### Finding the biaxial strain in the (010) plane at which WSnO5 (Pm) reaches a set volume per atom

The volume per atom of WSnO5 (Pm) should reach 14.84 Å³ within 0.03 Å³. The biaxial strain in the (010) plane is varied to find the point. Method: PET-OMat-S, program: UPET. The choice is limited to 0, +0.75, +1.5 and +2.25 %. Runs at other settings are not possible.

At 0 %, the first calculation gives 14.22 Å³. The value so far is too low. It is known that stretching a crystal usually gives it more volume. So the next setting is +1.5 %. It gives 14.63 Å³. By a straight line through the last two results, the target lies near +2.27 %. +2.25 % is the closest setting available. It yields 14.82 Å³. This lies within the tolerance. The search ends.